Mean nearest-neighbour distance of PtS2 (CdI2 type) as a function of strain along [1-100] under uniaxial stress

For PtS2 (CdI2 type), the strain along [1-100] under uniaxial stress is varied until the mean nearest-neighbour distance is within 0.0002 Å of 2.3926 Å. The runs use PBE+D3(BJ) in VASP. Only the following settings can be computed: -1.6, -0.8, 0, +0.8 and +1.6 %.

Starting at 0 %, the result is 2.3922 Å. The last result is too low. Given that stretching a crystal usually moves its atoms apart, the search moves to +0.8 %. This setting yields 2.3927 Å. The value falls inside the tolerance, which ends the search. Exactly 2.3926 Å would correspond to about +0.640 %, by interpolation between runs.